The strain along [001] under uniaxial stress is sought at which ZrTi2SnO8 (I-4) has a volume per atom of 11.174 Å³ within 0.020 Å³. Each run is a rigid-ion Morse calculation in LAMMPS. The accessible settings are limited to -2.4, -1.2, 0, +1.2 and +2.4 %.

Starting at 0 % gives 11.077 Å³. So far the value is too low, and stretching a crystal usually gives it more volume. This points to +2.4 %, which gives 11.282 Å³. The last two runs, joined by a straight line, reach the target at about +1.1 %. The run at +1.2 %, the nearest setting, yields 11.177 Å³. This meets the target within the tolerance, and no further runs are needed.

Below, the same runs appear in the order in which they were carried out.

```json
[
  {"strain (%)": 0, "volume per atom (Å³)": 11.077},
  {"strain (%)": 2.4, "volume per atom (Å³)": 11.282},
  {"strain (%)": 1.2, "volume per atom (Å³)": 11.177}
]
```